# Finding the biaxial strain in the (100) plane that gives Ga5As3N2 (C2) the wanted minimum direct gap

Here the target is a minimum direct gap of 0.36 eV for Ga5As3N2 (C2), within 0.01 eV, and the quantity we vary is the biaxial strain in the (100) plane. Calculations are done with PBEsol in VASP. Keep in mind that calculations are available only at -3, -2, -1 and 0 %, so the answer has to be one of these settings.

We start at 0 % and obtain 0.29 eV.

A value that is too low at an extreme setting leaves only one direction open. Accordingly, -1 % was examined next, and it gave 0.36 eV. That is within the tolerance, which ends the search after two runs.